### Ti6AuIr (Pm-3): solving for the strain along [001] under uniaxial stress that yields a given volume per atom

At what strain along [001] under uniaxial stress does Ti6AuIr (Pm-3) reach a volume per atom of 15.64 Å³, to within 0.01 Å³? To find out, we run PBEsol calculations in VASP 6.6.1 at several settings. Only the following settings are available for runs: -1.5, 0, +1.5 and +3 %.

To begin, we calculate at 0 %. The result is 15.55 Å³. The current result is too low. It is known that stretching a crystal usually gives it more volume, so the search continues with +3 %. This gives 15.73 Å³. A linear estimate from the last two runs suggests +1.5 %. The nearest setting on offer is +1.5 %, and it gives 15.64 Å³. Since the value is within the tolerance, the workflow stops at this point.

Every run so far appears in the table below, in the order in which it was made.

```
strain (%)  volume per atom (Å³)
0                          15.55
3                          15.73
1.5                        15.64
```